This search covers 13 sheets that contain zirconium. The goal is a work function of 5.49 eV, within 0.08 eV. Candidates are calculated one at a time with LDA in CP2K.

The table below lists the mean nearest-neighbour distance of each candidate from earlier calculations.

| candidate | form | mean nearest-neighbour distance (Å) |
|---|---|---|
| ZrSnSe2S2 | 2 layers | 2.59 |
| ZrTiSe4 | 3 layers | 2.56 |
| ZrSnSe3S | single layer | 2.60 |
| ZrTe2 | single layer | 2.86 |
| ZrTiSnTe6 | single layer | 2.80 |
| ZrSnSe4 | single layer | 2.67 |
| ZrTiBr2 | parallel, Br over Br | 2.65 |
| ZrCl | turned 180°, Cl over Cl | 2.59 |
| ZrMoS4 | single layer | 2.43 |
| ZrTiP2Br2 | single layer | 2.47 |
| ZrTiSn2S8 | single layer | 2.44 |
| ZrTe5 | 3 layers | 2.89 |
| ZrTiSb2Br2 | single layer | 2.67 |

The choice is guided by earlier results for sheets that contain zirconium. In those, the mean nearest-neighbour distance and the work function mostly move in opposite directions. A larger mean nearest-neighbour distance therefore points to a smaller work function. The first calculation is for ZrTiBr2. It gives 4.33 eV. This is too low. So we pick a crystal with a smaller mean nearest-neighbour distance: ZrMoS4, with 2.43 Å. It gives 6.36 eV. Draw a straight line through the last two points. It meets the target at a mean nearest-neighbour distance of about 2.52 Å. We take ZrTiSe4, with 2.56 Å, which gives 5.54 eV. The tolerance is met. We have found the crystal we were looking for.